### Which pressure puts the change in volume per atom of WMo2N3 (Cmc2_1) where I want it

Goal: a change in volume per atom of -2.5 % for WMo2N3 (Cmc2_1), within 0.1 %, by tuning the pressure. Calculations: PBEsol in Quantum ESPRESSO. Runs are possible at 2.5, 5, 7.5 and 10 GPa and at no other setting.

Run 1 at 5 GPa: -1.2 %.

The value is above the target. To find out which way to move, I ran 2.5 GPa, which gives -0.6 %.

The last two runs, joined by a straight line, point to about 10.4 GPa. The closest I can take is 10 GPa, which gives -2.4 %.

Close enough to -2.5 %. Search done.